Calculations with PBEsol in Quantum ESPRESSO 7.5 were used to locate the strain along [0001] under uniaxial stress at which the density of GeC (P6_3mc) came to 6.137 g/cm³, within 0.010 g/cm³. Only the settings -4.5, -3, -1.5 and 0 % were available for the calculations.

We started at 0 % and obtained 5.922 g/cm³.

The value obtained so far was too low. Since stretching a crystal usually lowers its density, the search moved to −3 %, which gave 6.061 g/cm³.

A linear estimate from the last two runs placed the target near −4.6 %. The run at −4.5 %, the closest available setting, yielded 6.131 g/cm³.

This met the target of 6.137 g/cm³ within the tolerance, completing the search after three runs.